The aim was to find the share of As replaced by N for which the volume per atom of In4SbAs3 (Pmm2) equals 25.2 Å³ within 0.5 Å³. All runs used LDA in SIESTA. Calculations are available only at the following settings: 0, 33.3, 66.7 and 100 %.

We began at 0 %, which yields 29.3 Å³. Since the initial calculation was performed at the extreme setting and already exceeded the target, the search could continue in one direction only. The setting 66.7 % was examined next and yielded 22.1 Å³. A linear estimate from the last two results places the target near 38 %. At the closest available setting, 33.3 %, we obtain 25.4 Å³. The result is within the tolerance, so no further runs were required.

For reference, all calculations are collected below in the sequence in which they were carried out.

| share replaced (%) | volume per atom (Å³) |
|---|---|
| 0 | 29.3 |
| 66.7 | 22.1 |
| 33.3 | 25.4 |